We want the biaxial strain in the (110) plane at which TiPtGe (half-Heusler) has a density of 10.04 g/cm³, with a tolerance of 0.03 g/cm³. Each run is a PET-MAD-S 1.6 calculation in UPET. Runs can be done at -3, -1.5, 0, +1.5 and +3 %, and at no other setting.

The first setting tried is 0 %, which gives 9.96 g/cm³. The next run uses -1.5 % and gives 10.13 g/cm³. This choice follows from two facts: the value so far is too low, and stretching a crystal usually lowers its density. The target of 10.04 g/cm³ lies between the results of -1.5 % and 0 %. These two settings are neighbours, so there is nothing left to try between them, and neither result is within the tolerance. The closer result belongs to 0 %, at 9.96 g/cm³. By linear interpolation, the target would be reached at about -0.7 %.